This entry records a search for the biaxial strain in the (0001) plane that brings the mean nearest-neighbour distance of ZrB2 (P6/mmm) to 2.04 Å, with a tolerance of 0.01 Å. Each run uses AM05 in ABINIT. The settings open to calculation are limited to -3.6, -2.4, -1.2 and 0 %.

Starting at -2.4 %, the result is 2.02 Å.

At this stage the result is too low. It is known that stretching a crystal usually moves its atoms apart, so the search moved to 0 %, which gave 2.06 Å.

A linear estimate from the last two runs puts the target at roughly -1.2 %. The closest setting available is -1.2 %, and it gives 2.04 Å.

That is close enough to the target of 2.04 Å, and the search stops after three runs.

The table below gives every run, in chronological order.

| strain (%) | mean nearest-neighbour distance (Å) |
|---|---|
| -2.4 | 2.02 |
| 0 | 2.06 |
| -1.2 | 2.04 |